At which biaxial strain in the (0001) plane does the density of W2Mo2TeSe7 (P3m1) reach 9.09 g/cm³, to within 0.03 g/cm³? Calculations with PBE+D3(BJ) in VASP answer the question. The available runs cover -4.5, -3, -1.5 and 0 % and nothing in between.

The search opens at 0 %, where the result is 8.44 g/cm³. It is known that stretching a crystal usually lowers its density. With the current value too low, the search moves to −3 % and obtains 8.86 g/cm³. Treating the change between the last two runs as linear, we expect the target near −4.6 %. The run at −4.5 %, the nearest available, gives 9.09 g/cm³. This result falls inside the tolerance, and the search stops here.